Choosing strain along [1-100] under uniaxial stress to set the maximum atomic spin moment of ZrHfVTe6 (P3m1)

I search for the strain along [1-100] under uniaxial stress that brings the maximum atomic spin moment of ZrHfVTe6 (P3m1) to 1.493 μB ± 0.004 μB, calculating with PBE+D3(BJ) in VASP. Available settings: 0, +1.5, +3 and +4.5 %. Calculations at other settings are not possible.

At 0 %, the result is 1.401 μB.

My first run used the setting at one end of the range, and its result came out too low. That leaves only settings on one side, so I ran +1.5 % next, which gives 1.424 μB.

The value moved the right way but stopped short, so I try +3 %, further along. It gives 1.454 μB.

A linear estimate from the two latest runs gives about +5.0 %. The closest setting I can use is +4.5 %. It gives 1.490 μB.

The value is close enough to 1.493 μB, so I end the search after four runs.